Which of 10 point defects in crystals that contain gallium has a change in volume per atom of 0.51 %, within 0.05 %? We calculate the change in volume per atom one candidate at a time with PBE+D3(BJ) in SIESTA 5.4.2. Values of the distance to the site's neighbours from earlier calculations are available for all candidates and appear in the table that follows.

| candidate | crystal structure | defect | mean distance to neighbours (Å) |
|---|---|---|---|
| Ga2Se3 | Cc | 8.33% Si | 2.46 |
| Ga3As2P | Cm | Ge-doped, cell of 24 atoms | 2.45 |
| AlGa2As3 | P3m1 | 4.17% Bi | 2.65 |
| Ga4Te2SeS | P3m1 | 6.25% Sn | 2.80 |
| Ga2In2TeSe3 | P3m1 | 8.33% Cl | 2.74 |
| GaInAs2 | R3m | 14.3% Sn, +0.8% biaxial strain in the (0001) plane | 2.66 |
| Ga3BiAs2 | Cm | 12.5% Ge | 2.45 |
| AlGa3Sb4 | P-43m | 12.5% Ge | 2.49 |
| GaInTe2 | P-6m2 | 25% Pb | 3.08 |
| GaInCu2Se4 | I-4 | Si-doped, cell of 32 atoms | 2.46 |

Since earlier results for point defects in crystals that contain gallium show a larger distance to the site's neighbours mostly accompanying a larger change in volume per atom, the search among them relied on this tendency.

1. We begin with Si-doped GaInCu2Se4, which gives 0.33 %.
2. With the result too low, the search moves to AlGa3Sb4 with 12.5% Ge, whose distance to the site's neighbours of 2.49 Å is larger, and obtains -2.61 %.
3. The result for AlGa3Sb4 with 12.5% Ge runs against the rule of thumb and away from the target, indicating that the distance to the site's neighbours does not fully determine it. The search proceeds. Since the result lies below the target, we turn to a crystal with a larger distance to the site's neighbours, namely GaInTe2 with 25% Pb (3.08 Å), which yields 1.32 %.
4. This is too high, so a crystal with a smaller distance to the site's neighbours comes next: Ga4Te2SeS with 6.25% Sn, whose distance to the site's neighbours is 2.80 Å. It gives 1.28 %.
5. The result is above the target, so GaInAs2 with 14.3% Sn, with a smaller distance to the site's neighbours of 2.66 Å, is calculated next and gives 0.51 %.

Since this result lies within the tolerance, the crystal is the one sought, and no further candidates were needed.